Looking through crystals of space group Pnma for a given maximum zone-centre phonon frequency without LO shift

I used PBEsol in Quantum ESPRESSO 7.5 to find which of 12 crystals of space group Pnma reaches a maximum zone-centre phonon frequency without LO shift of 265.66 cm⁻¹. The tolerance was 40.00 cm⁻¹, and each run covered one candidate.

Earlier calculations give the volume per atom of each candidate. Here they are:

| candidate | volume per atom (Å³) |
|---|---|
| LiMgN | 10.354 |
| Ba2Si | 36.379 |
| ZrSi | 17.283 |
| ZnSiO3 | 8.296 |
| Ca2Si | 26.563 |
| CaLiN | 13.918 |
| GaHO2 | 8.145 |
| CaH2 | 11.401 |
| BaBr2 | 32.925 |
| NaNbO3 | 11.737 |
| Rb2S | 34.011 |
| BaI2 | 40.474 |

Earlier results tell us something about crystals of space group Pnma. When the volume per atom is larger, the maximum zone-centre phonon frequency without LO shift is mostly lower. I relied on that.

Ba2Si came first. Its maximum zone-centre phonon frequency without LO shift is 215.80 cm⁻¹. The result is below the target. I moved to a crystal with a smaller volume per atom, Rb2S with 34.011 Å³. It comes out at 189.81 cm⁻¹. With Rb2S, the rule of thumb failed. Other factors besides volume per atom matter here. With the result below the target, we continue with BaBr2, whose volume per atom is smaller at 32.925 Å³. It gives 133.24 cm⁻¹. The rule of thumb doesn't hold for BaBr2. Its result moved away from the target, so volume per atom is not the whole story. To raise the result, a candidate with a smaller volume per atom was selected, namely Ca2Si (26.563 Å³). It gave 263.63 cm⁻¹. That matches the target of 265.66 cm⁻¹. The search ends with this crystal, after four runs.